To see at which share of K replaced by Rb KCl (rock salt) attains a longitudinal speed of sound of 3.32 km/s, within 0.03 km/s, we run a sequence of calculations with PET-OMAD-S in UPET 0.3.1. It is worth stating the constraint explicitly: the only settings available for runs are 0, 25, 50, 75 and 100 %.

We begin at 0 % and obtain 3.90 km/s.

With the first run at one end of the range and its value too high, there is only one direction left to search. 25 % comes next and yields 3.66 km/s.

A linear estimate from the last two runs puts the target at roughly 60 %. The nearest setting is 50 %, which gives 3.40 km/s.

The last step went the right way but not far enough, so we go on to 100 %. This gives 3.10 km/s.

If we draw a straight line through the last two points, it meets the target near 63 %. We take 75 %, the closest setting we have, and obtain 3.26 km/s.

So the search stops short. The results for 50 % and 75 %, which are adjacent settings, bracket the target of 3.32 km/s, but neither is close enough. Of the two, 75 % comes nearer, at 3.26 km/s. Drawing a straight line between them, the target would be reached at about 64 %.